### Locating the biaxial strain in the (110) plane that yields a desired density for Al4SbAs2P (I-4)

Using VASP 6.6.1 with r2SCAN, we search for the biaxial strain in the (110) plane that brings the density of Al4SbAs2P (I-4) to 3.59 g/cm³ within 0.01 g/cm³. Runs can be carried out only at 0, +0.8, +1.6 and +2.4 %, with no intermediate settings.

A first calculation at +1.6 % returns 3.51 g/cm³.

The value obtained so far is too low. It is known that stretching a crystal usually lowers its density, so the search moves to 0 % and obtains 3.59 g/cm³. This value falls inside the tolerance, which concludes the search.